Among 16 crystals of space group P4/mbm, we seek a volume per atom of 22.9 Å³, allowing a deviation of 0.5 Å³. Calculations with PET-OMat-S in UPET proceed one candidate at a time.

We know the mean atomic mass of all candidates in advance, as the table below shows.

```
candidate	mean atomic mass (u)
Zr2TaSi2	83.91
Y2Pd2Pb	119.57
GdB2C2	40.58
Sc2InNi2	64.42
Lu2InPd2	135.52
Sc2Al2Sn	52.52
Ti2PdSi2	51.66
Hf3B2	111.42
Ti2In5	95.69
Pr2SnPb2	162.99
Li3Ge2	33.22
Al3Ge2	45.24
La2InNi2	102.01
La2MgGe2	89.48
Lu2Pd2Si	118.17
Li2Sn5	86.78
```

Earlier calculations on crystals of space group P4/mbm reveal a trend: the crystals with a higher mean atomic mass mostly show a larger volume per atom as well. The search follows this trend.

1. We begin with Li3Ge2, which gives 17.0 Å³.
2. We are below the target and move to Zr2TaSi2, whose mean atomic mass of 83.91 u is higher. This gives 17.7 Å³.
3. Since the result falls short of the target, the next candidate has a higher mean atomic mass. We take Y2Pd2Pb (119.57 u) and find 22.9 Å³.

With this crystal the search reaches its goal. It takes three runs in all.